### ScTaO4 (Cmmm): setting the band gap by biaxial strain in the (100) plane

Calculations with r2SCAN, run in Quantum ESPRESSO, are used to find the biaxial strain in the (100) plane at which ScTaO4 (Cmmm) has a band gap of 2.67 eV to within 0.01 eV. Before the calculations, the structures were relaxed using PBEsol. Calculations are restricted to -3, -2, -1 and 0 %, with no values in between.

The search starts at 0 %, which gives 2.76 eV. Too high at the first, end-of-range setting. That leaves settings on one side only. The next, -1 %, gives 2.73 eV. A linear estimate from the last two runs puts the target near -3.0 %. The closest setting available, -3 %, gives 2.67 eV. The run at -3 % gives 2.67 eV, which meets the target of 2.67 eV.